For AlGa2P3 (I-4m2), the question is which biaxial strain in the (001) plane brings the mean nearest-neighbour distance to 2.3777 Å within 0.0010 Å. Calculations with PBE in ABINIT 10.8.3 were used to find out. It should be said that runs could only be carried out at -2.4, -1.6, -0.8 and 0 %, and no intermediate settings were considered.

A first run was made at 0 %, and the result is 2.3839 Å.

It is known that stretching a crystal usually moves its atoms apart. As the result up to this point was too high, this pointed towards -0.8 %, which gave 2.3771 Å. This is within the tolerance, so the search ended here.